The effective electron mass of crystals of space group P1 and a search for a target value

This search covers 12 crystals of space group P1. The target effective electron mass is 0.422 mₑ, with a tolerance of 0.050 mₑ. One candidate at a time is calculated with PBEsol, using VASP 6.6.1. The table below gives the band gap for each candidate. These values come from earlier calculations.

<table>
<tr><th>candidate</th><th>band gap (eV)</th></tr>
<tr><td>Zn2HgS3</td><td>0.7</td></tr>
<tr><td>Hf3Si2Ge2SnO16</td><td>3.7</td></tr>
<tr><td>ZnHgSnSe3S</td><td>0.7</td></tr>
<tr><td>Na6B2Se5S</td><td>2.0</td></tr>
<tr><td>ScInSiSnO7</td><td>2.8</td></tr>
<tr><td>Mg7Zn2CdSe4S6</td><td>2.1</td></tr>
<tr><td>AlGaIn4P6</td><td>1.0</td></tr>
<tr><td>TaNbV2O10</td><td>1.6</td></tr>
<tr><td>Si3SnSe4S4</td><td>1.7</td></tr>
<tr><td>TeH2O3</td><td>3.3</td></tr>
<tr><td>In2Se2S</td><td>1.1</td></tr>
<tr><td>AlGa10InAs2P10</td><td>0.5</td></tr>
</table>

Within crystals of space group P1, crystals with a larger band gap mostly show a larger effective electron mass. This comes from earlier results. It guides which candidate we try. The search begins with Mg7Zn2CdSe4S6, which gives 0.198 mₑ. The value lies below the target. So the next candidate should have a larger band gap. We take ScInSiSnO7, whose band gap is 2.8 eV. The result is 0.404 mₑ. At 0.404 mₑ, ScInSiSnO7 meets the target. This took two runs.